The search covers 10 crystals of space group I-4m2 and seeks a Debye temperature of 279.1 K, within 10.0 K, using PBEsol in VASP for one candidate after another.

The table below lists the mean nearest-neighbour distance for each candidate, taken from earlier calculations.

```
candidate,mean nearest-neighbour distance (Å)
AlIn2Sb2As,2.6687
LaNbSiGeO8,1.7919
Hg3Te2Se,2.7519
Cd3Te2Se,2.7336
BaSrCu4O4,1.9680
BaMgAl3,2.8757
Ga2InB2N5,1.7822
Zn2HgS3,2.3630
Mg3Te2S,2.6326
Zn3Te2Se,2.5480
```

Among crystals of space group I-4m2, a larger mean nearest-neighbour distance mostly goes with a lower Debye temperature, according to earlier results. The search uses this to choose candidates.

The search starts with LaNbSiGeO8, whose Debye temperature comes out at 463.2 K. Too high. A candidate with a larger mean nearest-neighbour distance follows, namely BaSrCu4O4 at 1.9680 Å, and yields 276.5 K. The crystal therefore fits the target, which ends the search.